Share of Y replaced by Mg required for a target Grüneisen parameter in YB2 (P6/mmm)

This entry documents a search for the share of Y replaced by Mg at which YB2 (P6/mmm) attains a Grüneisen parameter of 1.299 (tolerance 0.020), using PET-OMAD-S in UPET 0.3.1. Results exist for the settings 0, 33.3, 66.7 and 100 % only. Intermediate settings were not computed.

A first calculation at 100 % gives 0.699.

A value that is too low at the outermost setting leaves only one direction open. This was the outcome of the first run, and the search continued with 33.3 %, which gave 1.293.

This value lies within the tolerance of the target, and the search stops after two runs.